## Finding a crystal with a chosen elastic constant C13 among crystals of three elements

To find which of 8 crystals of three elements has an elastic constant C13 of 90 GPa within 3 GPa, candidates are calculated one at a time with PET-MAD-S 1.6 in UPET 0.3.1.

The table below lists the mean nearest-neighbour distance of every candidate, taken from earlier calculations.

\begin{tabular}{lrr}
\hline
candidate & structure & mean nearest-neighbour distance (Å) \\
\hline
Pb5Te2S3 & R-3m & 3.06 \\
SrHgF3 & R3c & 2.43 \\
Hf4WN5 & I4/mmm & 2.21 \\
ZrMoN2 & R-3m & 2.23 \\
ZrCdN2 & P3m1 & 2.19 \\
CaPdBr6 & R-3 & 2.55 \\
HfPt4Ge & P-6m2 & 2.65 \\
Ge2PbSe3 & P-3m1 & 2.88 \\
\hline
\end{tabular}

Earlier results for crystals of three elements show that those with a larger mean nearest-neighbour distance mostly have a lower elastic constant C13. This guides the choice of the next candidate.

Starting with SrHgF3, the elastic constant C13 comes out at 43 GPa. That is too low, so a crystal with a smaller mean nearest-neighbour distance comes next: ZrCdN2, whose mean nearest-neighbour distance is 2.19 Å. It gives 91 GPa. With this result the target is met, and the search among the crystals is complete.